This search concerns SiGe (Pmma): which biaxial strain in the (100) plane gives a mean nearest-neighbour distance of 2.367 Å, within 0.003 Å? Each run is a Tersoff calculation in LAMMPS. We can only run the calculations at -2.4, -1.2, 0, +1.2 and +2.4 %.

First setting: 0 %. Result: 2.382 Å. So far the result is too high. We know that stretching a crystal usually moves its atoms apart, so the next run uses -2.4 %. It gives 2.356 Å. A linear estimate based on the last two runs gives -1.4 %. Next is -1.2 %, the closest available setting, with a result of 2.369 Å. This is within the tolerance, so the search ends here.